## The strain normal to the plane of SiC (P6_3mc) as a function of biaxial strain in the (0001) plane

This section determines the biaxial strain in the (0001) plane at which the strain normal to the plane of SiC (P6_3mc) reaches 0.113 %, within 0.020 %. The answer is obtained from LDA calculations in ABINIT. The available runs are restricted to the settings -1, -0.5, +0.5 and +1 %.

A first calculation at +1 % gives -0.198 %. The last value was too low. Because a crystal that is stretched in a plane usually gets thinner across it, the search continued at -0.5 %, where the value is 0.102 %. With this result the target of 0.113 % is met within the tolerance, and the search ends.